The question was which of these 12 point defects in crystals that contain aluminium reaches a defect formation energy of 11.55 eV, give or take 0.30 eV. I worked through them one by one with PET-OMat-S+D3(BJ) in UPET 0.3.1. Earlier calculations give the outward shift of the neighbours for each candidate, as follows:

```
candidate    crystal structure                                                     defect  mean outward shift of neighbours (Å)
AlInCdO4                   R3m                               Al vacancy, cell of 27 atoms                                 0.177
Al2SeS                   P-6m2       Al vacancy (next to 1 Al and 3 Se), cell of 31 atoms                                -0.691
AlGa2InAs4                 R3m                               In vacancy, cell of 31 atoms                                -0.427
Al4Sb3As                 P-43m                        As-on-Sb antisite, cell of 32 atoms                                -0.150
GaAl3N4                  P-43m                               Ga vacancy, cell of 31 atoms                                 0.131
Al3Ga2As2P3                 Cm  P-on-Ga antisite (next to 3 As and 1 P), cell of 30 atoms                                 0.017
AlInBiSb                   R3m                               Sb vacancy, cell of 27 atoms                                -0.429
NbAlPb2O6                 Pmm2                        Nb-on-Pb antisite, cell of 30 atoms                                -0.046
ScAlInN3                  P3m1                               Al vacancy, cell of 23 atoms                                 0.136
AlGa3Sb4                  Pmm2                               Al vacancy, cell of 31 atoms                                -0.395
AlAs               zinc blende                        Al-on-As antisite, cell of 54 atoms                                 0.101
LaYAl2O6                   R32                         Y-on-La antisite, cell of 40 atoms                                -0.104
```

For point defects in crystals that contain aluminium, previous results suggest that a larger outward shift of the neighbours tends to mean a higher defect formation energy, and I picked candidates accordingly.

I started with the Ga vacancy in GaAl3N4, whose defect formation energy came out at 7.86 eV. Too low. Next I took the Al vacancy in AlInCdO4, whose outward shift of the neighbours is larger (0.177 Å), and got 11.63 eV. That makes this the crystal I was after, matching 11.55 eV closely enough.